# Transverse strain of CoGe2 (Cmce) tuned by strain along [010] under uniaxial stress

The question was at which strain along [010] under uniaxial stress the transverse strain of CoGe2 (Cmce) came to -0.137 %, within 0.030 %. This was answered by PBEsol calculations in GPAW. Runs were possible only at -1, -0.5, +0.5 and +1 %.

Run 1 was made at +1 % and gave -0.269 %.

So far the result was too low. It is known that a crystal that is stretched in one direction usually shrinks across it. On that basis -0.5 % was chosen next. It gave 0.140 %.

The last two results, joined by a straight line, put the target near +0.52 %. The next run was at +0.5 %, the closest available, and gave -0.138 %.

This result was close enough to the target of -0.137 %, within the tolerance, and the search was finished.

The runs were as follows, in the order they were done.

```
strain (%)  transverse strain (%)
1                          -0.269
-0.5                        0.140
0.5                        -0.138
```